Target: an effective hole mass of 0.235 mₑ, with a tolerance of 0.050 mₑ. Candidates: 12 crystals of space group C2 that contain sulfur. Each is calculated in turn with PBE in GPAW. The candidates and their band gap, as found in earlier calculations, are these:

```
candidate	band gap (eV)
SiGeSn2S8	1.7
CsRb3Ga4S8	2.9
GaAgSeS	0.5
BiSbS3	1.3
Si2Se3S	2.4
CdHg5S6	1.3
Nb2S5	0.6
Al2Cu2Se3S	1.0
Si2Te3S	1.2
ZnHg2S3	1.6
Si2SeS3	2.8
SiGe2SnS8	1.6
```

Earlier results for crystals of space group C2 that contain sulfur show that those with a larger band gap mostly have a larger effective hole mass. We use this to guide the choice. Candidate one: CdHg5S6. Result: 1.630 mₑ. The last value is too high. A smaller band gap points to GaAgSeS, at 0.5 eV, which gives 0.230 mₑ. The result is close enough to 0.235 mₑ, so we have found the crystal we were after.